Mg3Sc2Al3InO12 (Cm): finding the biaxial strain in the (001) plane that gives a target band gap

The aim is to find the biaxial strain in the (001) plane at which the band gap of Mg3Sc2Al3InO12 (Cm) reaches 3.54 eV, within 0.01 eV. Calculations with PBEsol in SIESTA 5.4.2 are used to answer this. The crystal structures used here had been relaxed beforehand with r2SCAN. Runs can be performed at 0, +0.5, +1 and +1.5 %, and at no settings in between.

At 0 %, the first calculation gives a value of 3.63 eV. The opening run sat at one end of the available settings, and the value it produced was too high. The remaining candidates all lie on one side, so +0.5 % comes next. Its result is 3.58 eV.

From the last two runs, a linear estimate puts the target at about +0.90 %. The closest setting available is +1 %, and there the result is 3.54 eV. That value is close enough to the target of 3.54 eV, and no further runs are needed.

Each run mentioned above appears in the table that follows, in the order in which it was performed.

| strain (%) | band gap (eV) |
|---|---|
| 0 | 3.63 |
| 0.5 | 3.58 |
| 1 | 3.54 |